Which of 9 crystals of space group Cmcm that contain oxygen has a band gap of 2.694 eV, within 0.100 eV? To answer this, candidates are calculated one after another using revPBE in SIESTA.

Earlier calculations give the following values of volume per atom for the candidates.

```
candidate,volume per atom (Å³)
CaTi2PbO6,12.2
SrCaTi2O6,12.0
TaInO4,15.7
BaCaTi2O6,12.6
WO3,14.5
MgTi2O4,10.2
SrO2,18.0
CaTi2O4,11.2
VInO4,14.5
```

In earlier work on crystals of space group Cmcm that contain oxygen, those with a larger volume per atom were mostly found to have a larger band gap. Candidates are picked with this in mind.

A first calculation, for SrCaTi2O6, returns 2.001 eV. The result lies below the target. The next choice, WO3, has a larger volume per atom of 14.5 Å³ and gives 1.397 eV. WO3 does not follow the expected trend: its result is further from the target. The volume per atom alone is therefore not a reliable guide, and the search carries on. Since the result is below the target, SrO2 is chosen next for its larger volume per atom of 18.0 Å³. Its result is 2.676 eV. The result is within tolerance of the target, which identifies this as the crystal sought.